I want the strain normal to the plane of La2AlGa3Ni2 (Amm2) to come to -1.233 %, within 0.200 %, and I search for the biaxial strain in the (010) plane that achieves this with PBEsol calculations in VASP. Keep in mind that the calculations cover just -3, -1.5, +1.5 and +3 %. Values in between were not computed.

My first run, at +3 %, gives -1.864 %. The value so far is too low. Since a crystal that is stretched in a plane usually gets thinner across it, I know which side to search on, and I try +1.5 % next. It gives -0.863 %. I have to stop without a setting that fits. +1.5 % and +3 % sit next to each other and bracket -1.233 %, but each result is outside the tolerance. Of the two, +1.5 % comes closest at -0.863 %. On a straight line between them, the target would be met at about +2.1 %.